## Share of Zr replaced by Hf and the Debye temperature of ZrN (rock salt)

Sought here is the share of Zr replaced by Hf at which ZrN (rock salt) attains a Debye temperature of 488.14 K, within 8.00 K, as calculated with PET-OMat-S in UPET. Runs are restricted to 0, 25, 50, 75 and 100 %, and no intermediate settings can be computed.

A first run at 0 % results in 610.55 K. Because the opening run already used the outermost setting and came out too high, the search could move in one direction only. The next run used 25 %, with the result 558.82 K.

The last two runs, joined by a straight line, point to about 59 %. Taking the nearest setting, 50 %, gives 516.73 K. According to a straight line through the last two runs, about 67 % should meet the target. The run at 75 %, the closest setting, gives 485.75 K. That is close enough to 488.14 K, so the search stops after four runs.

All runs described above are listed below in the order in which they were made.

| share replaced (%) | elastic Debye temperature (K) |
|---|---|
| 0 | 610.55 |
| 25 | 558.82 |
| 50 | 516.73 |
| 75 | 485.75 |